## Which of the crystals that contain cadmium has the wanted minimum direct gap

Target: a minimum direct gap of 1.7 eV, within 0.1 eV. Candidates: 15 crystals that contain cadmium. Each is calculated in turn with PBE in Quantum ESPRESSO 7.5. Before these calculations, each structure was relaxed with PBEsol.

The table lists the known mean atomic mass for each candidate.

| candidate | structure | mean atomic mass (u) |
|---|---|---|
| MgCdSeS | Pmm2 | 61.9 |
| Cd4HgSe5 | I-4 | 104.5 |
| MgCd3O4 | Amm2 | 53.2 |
| Cd4Pb2SeS5 | P3m1 | 91.9 |
| Cd10Se9S | Cm | 93.3 |
| Ba2CdHgTe4 | Pmn2_1 | 137.3 |
| CdSO4 | Cmcm | 34.7 |
| Zn6CdHgS8 | P3m1 | 60.1 |
| MgCdS2 | R3m | 50.2 |
| MgZn2CdO4 | Cm | 41.4 |
| CaCdO2 | P-4m2 | 46.1 |
| Cd3Pb5O8 | Imm2 | 93.8 |
| CdSiO3 | R32 | 37.7 |
| ZnCd5S6 | R3 | 68.3 |
| Cd4HgTe5 | I-4 | 128.8 |

The choice is guided by earlier results for crystals that contain cadmium: where the mean atomic mass is higher, the minimum direct gap is mostly smaller. Zn6CdHgS8 comes first. Its minimum direct gap is 0.9 eV. Since the value is too low, CdSO4 is tried next for its lower mean atomic mass of 34.7 u. It gives 3.5 eV. Linear estimate: a mean atomic mass of about 52.3 u. Nearest remaining candidate: MgCd3O4, at 53.2 u. Result: 0.4 eV. By a straight line through the two latest results, the target lies near a mean atomic mass of 45.4 u. CaCdO2, at 46.1 u, is nearest and gives 1.7 eV. That matches 1.7 eV within the tolerance. The search stops after four runs.